Screening films with (11-20) faces for a chosen value of the ionisation energy

Using HSE06@PBE in GPAW 26.7.0, we calculate the ionisation energy of 13 films with (11-20) faces one at a time until one comes to 7.699 eV, within 0.200 eV. We take the structures as relaxed with PBEsol, a separate method from the one behind the tabulated values.

We already have the band gap for each candidate from previous calculations:

```
candidate	crystal structure	film	band gap (eV)
SiC(11-20)	wurtzite	4.6 Å, H-capped	4.699
Tl3AsSe3(11-20)	R3m	9.8 Å	1.600
Al2SbP(11-20)	P3m1	8.2 Å	1.826
K4HgP2(11-20)	R-3m	5.6 Å	1.107
Cs2HF(11-20)	R-3m	4.3 Å	3.207
Cd2PI(11-20)	P3m1	6.5 Å	2.284
AlInAsP(11-20)	R3m	12.2 Å	1.646
AlGaO3(11-20)	R3c	9.8 Å	3.970
Si2Ge(11-20)	P-3m1	7.8 Å, H-capped	1.826
InAlN2(11-20)	R3m	8.2 Å	1.883
SiGe(11-20)	P3m1	7.8 Å, H-capped	1.832
BaPbS2(11-20)	R-3m	6.5 Å	1.243
Na3YCl6(11-20)	R-3	3.5 Å	5.761
```

For films with (11-20) faces, previous results suggest that the ionisation energy is mostly higher where the band gap is larger. The choice is guided by this. For the first candidate, K4HgP2(11-20), the calculation gives 2.477 eV. The value is below the target, so we turn to a crystal with a larger band gap. For Na3YCl6(11-20), at 5.761 eV, the result is 7.730 eV. This is the crystal we were looking for, and the search ends here.